# A search among crystals of three elements for a given elastic constant C44

Which of 10 crystals of three elements has an elastic constant C44 of 53 GPa, to within 4 GPa? To answer this, candidates are calculated one after another with LDA, using GPAW 26.7.0.

Earlier calculations provide the volume per atom for every candidate, as set out in the following table.

```json
[
  {"candidate": "ZnSiP2 (I-42d)", "volume per atom (Å³)": 18.27},
  {"candidate": "MnCrGe2 (Heusler)", "volume per atom (Å³)": 12.26},
  {"candidate": "NbCo2Rh (P4/mmm)", "volume per atom (Å³)": 12.20},
  {"candidate": "SrAgAs (P6_3/mmc)", "volume per atom (Å³)": 23.23},
  {"candidate": "NiCu2Hg (P4/mmm)", "volume per atom (Å³)": 12.72},
  {"candidate": "Al3SbAs2 (P3m1)", "volume per atom (Å³)": 24.29},
  {"candidate": "InB3P4 (I-42m)", "volume per atom (Å³)": 14.01},
  {"candidate": "CoRuSi2 (P4/mmm)", "volume per atom (Å³)": 11.25},
  {"candidate": "Ca3BiN (Pm-3m)", "volume per atom (Å³)": 21.98},
  {"candidate": "Na2Zn3Te4 (P-43m)", "volume per atom (Å³)": 28.13}
]
```

Among crystals of three elements, earlier results indicate that a larger volume per atom mostly goes with a lower elastic constant C44. The selection of candidates is guided accordingly.

The first candidate is Na2Zn3Te4, whose elastic constant C44 comes out as 6 GPa.

The result lies below the target. Accordingly, SrAgAs was selected, whose volume per atom of 23.23 Å³ is smaller. Its calculation yielded 33 GPa.

Joining the last two results by a straight line gives a volume per atom of about 19.60 Å³ for the target. Among those left, ZnSiP2 (18.27 Å³) is nearest, and its result was 76 GPa.

A straight line through the last two results places the target at a volume per atom of about 20.92 Å³. Of the remaining candidates, Ca3BiN comes nearest, at 21.98 Å³, and it gave 54 GPa.

This crystal meets the requirement, and the search is accordingly closed.